Here I looked for the biaxial strain in its plane that gives BiSbTe2Se (single layer) a maximum zone-centre phonon frequency without LO shift of 177.72 cm⁻¹, allowing a deviation of 0.70 cm⁻¹. All runs used PET-OMAD-S in UPET 0.3.1. One thing to be aware of is that the setting cannot be varied freely. Runs are possible at -1, 0, +1 and +2 % and at no other values.

A first run at 0 % gives 182.80 cm⁻¹.

That is too high, and one run alone does not tell which way to go, so the second run is at +2 %. It gives 172.70 cm⁻¹.

A linear estimate from the last two runs suggests +1.0 %. I ran the nearest available setting, +1 %, and got 177.80 cm⁻¹.

That is close enough to 177.72 cm⁻¹, so no further runs were needed.